**Search of crystals that contain bismuth for a specified value of formation energy**

This section describes a search among 10 crystals that contain bismuth for one whose formation energy equals −0.24 eV/atom, within 0.02 eV/atom. Each candidate is calculated individually with rVV10 in Quantum ESPRESSO. For all candidates, the mean nearest-neighbour distance has already been calculated. The values are collected below.

```
candidate    structure  mean nearest-neighbour distance (Å)
Bi2Te2Se            Cm                                 3.07
GeBi3SbS7         P3m1                                 2.77
SnBiSbS4           R3m                                 2.82
Bi4Te3            R-3m                                 3.16
GeBi3SbSe7        P3m1                                 2.91
In2Bi2Te3S3         Pm                                 2.81
SiPbBi2            R3m                                 2.89
Bi4TeSe5            Cm                                 2.97
Bi3As               Cm                                 2.93
Bi2TeSe2            Cm                                 2.98
```

Previous calculations on crystals that contain bismuth show a tendency for the formation energy to be higher when the mean nearest-neighbour distance is larger. This tendency informs the choice of the next candidate.

Bi4TeSe5 is taken as the first candidate. The calculated formation energy is −0.33 eV/atom. As the result is too low, a candidate with a larger mean nearest-neighbour distance is taken next. For Bi2TeSe2 (2.98 Å), the calculation gives −0.31 eV/atom. Being below the target, this result points to a crystal with a larger mean nearest-neighbour distance. Bi2Te2Se, whose mean nearest-neighbour distance is 3.07 Å, gives −0.25 eV/atom. This crystal is therefore the one sought, and the search ends after three runs.